### Matching a required mean nearest-neighbour distance across crystals of space group I4mm

Which of the 13 crystals of space group I4mm has a mean nearest-neighbour distance of 1.926 Å, within 0.030 Å? To answer this, candidates were calculated one after another with r2SCAN in VASP 6.6.1.

The following table gives the known mean atomic mass of each candidate.

| candidate | mean atomic mass (u) |
|---|---|
| Nb2AlCN2 | 42 |
| RbScTiO4 | 35 |
| TiAl2RuW | 77 |
| CeZnCuO4 | 48 |
| Sr3HfGeO7 | 52 |
| LaMgScO4 | 39 |
| PdPt3SiGe3 | 117 |
| CrW3O12 | 50 |
| Ca3HfGeO7 | 40 |
| Ba3HfGeO7 | 65 |
| AlCuAg | 66 |
| Mg2ZrTiO6 | 28 |
| YSc2In2N5 | 48 |

In previous work on crystals of space group I4mm, crystals with a higher mean atomic mass were found for the most part to have a larger mean nearest-neighbour distance. This observation informed the order in which candidates were examined.

1. For the first candidate, RbScTiO4, the calculation gave 2.119 Å.
2. Since the value was too high, Mg2ZrTiO6 was calculated next, its mean atomic mass of 28 u being lower. The result was 1.919 Å.

As the value lies within the tolerance, this is the crystal sought, found after two runs.